We look among 13 crystals that contain antimony for one whose longitudinal speed of sound is 6.0 km/s, to within 0.1 km/s. Each candidate is calculated separately with PBEsol in the unnamed code.

Known beforehand, the mean atomic mass of the candidates:

| candidate | mean atomic mass (u) |
|---|---|
| Zn3Al3SbAs2Se3 (Cm) | 65.5 |
| AlGa2InSb4 (P3m1) | 96.0 |
| LaAuSb2 (P4/nmm) | 144.8 |
| SrLi2CdSb2 (Pmc2_1) | 76.2 |
| Lu3Sb2S (P-3m1) | 133.4 |
| NiSb (NiAs type) | 90.2 |
| Zn3Al3Sb2AsSe3 (Cm) | 69.4 |
| In4GeSb2Se (I-42m) | 106.8 |
| Cd2SbCl (R3m) | 95.5 |
| Mn2Sb2O7 (Fd-3m) | 42.3 |
| Al6SbAs4P (Cm) | 51.2 |
| Al7Sb2As2P3 (R3m) | 48.2 |
| Al2GaInSbAs3 (Cm) | 73.1 |

Earlier results for crystals that contain antimony show that those with a higher mean atomic mass mostly have a lower longitudinal speed of sound. That guides the choice here.

1. Lu3Sb2S first. Its longitudinal speed of sound is 3.9 km/s.
2. The value falls short. A lower mean atomic mass should help, so SrLi2CdSb2, at 76.2 u. It gives 3.1 km/s.
3. SrLi2CdSb2 moves us away from the target instead of toward it. The mean atomic mass alone does not settle it. We go on searching. Since that is too low, we pick a crystal with a lower mean atomic mass, namely Mn2Sb2O7 at 42.3 u. It gives 7.0 km/s.
4. On a straight line through the last two points, the target needs a mean atomic mass of roughly 51.0 u. Nearest among those left: Al6SbAs4P, at 51.2 u. It gives 5.7 km/s.
5. Join the last two results with a straight line and the target falls at a mean atomic mass near 49.1 u. We take Al7Sb2As2P3, with 48.2 u, and get 5.9 km/s.

So this is the crystal we were looking for.